# The density of crystals of three elements: a targeted search

Aim of this experiment: find, among 9 crystals of three elements, one with a density of 14.05 g/cm³ (tolerance 0.40 g/cm³). Method: PET-MAD-S 1.6 in UPET, one candidate after the other.

The following table gives the known mean atomic mass of the candidates.

| candidate | structure | mean atomic mass (u) |
|---|---|---|
| TaRuGe | P-6m2 | 118.22 |
| NbW2Mo | Cmm2 | 139.13 |
| InCu2Ag | P4/mmm | 87.45 |
| TiCoSb | half-Heusler | 76.19 |
| CrCS | Pmn2_1 | 32.02 |
| Ti3NbSi4 | Pmmm | 43.61 |
| Mg3Te2Se | P3m1 | 67.85 |
| GaPO4 | I-4 | 27.45 |
| CrPbO4 | P2_1/c | 53.87 |

Previous results for crystals of three elements suggest a rule we can use here: a higher mean atomic mass mostly comes with a higher density. We pick candidates accordingly. Run 1: TiCoSb, which gives 7.60 g/cm³. Too low. The next candidate should have a higher mean atomic mass, so we take NbW2Mo, whose mean atomic mass is 139.13 u. Result: 14.10 g/cm³. This value matches the target of 14.05 g/cm³, so the crystal is the one sought, and we stop here.